## Finding the pressure at which Sr2HfPbO6 (Fm-3m) reaches a wanted minimum direct gap

At which pressure does the minimum direct gap of Sr2HfPbO6 (Fm-3m) reach 5.4 eV, within 0.1 eV? We answer this with PBE0@PBE calculations in GPAW. The crystal structures were relaxed beforehand with r2SCAN. Runs can be performed at 0, 1.5, 3 and 4.5 GPa, but not at any intermediate setting.

We start at 0 GPa, which gives 5.0 eV. A value that is too low at an end setting leaves only one direction open. Moving that way, we try 3 GPa next and find 5.2 eV.

Going further in the same direction, to 4.5 GPa, yields 5.4 eV. This matches the target of 5.4 eV within the tolerance, so the search ends.